We search for the biaxial strain in the (0001) plane at which the static permittivity of ScGaN2 (R-3m) reaches 55.69 within 0.50, computing each run with PBE in VASP 6.6.1. We restrict the calculations to the settings -1, -0.5, 0, +0.5 and +1 %, since the setup admits no others.

Starting at 0 %, we find 52.86.

We are below the target and do not yet know the direction, so we probe −1 %. The result is 48.37.

A straight line through the two latest runs points to about +0.63 %. The closest available setting, +0.5 %, returns 55.59.

With this result inside the tolerance around the target of 55.69, the search concludes after three runs.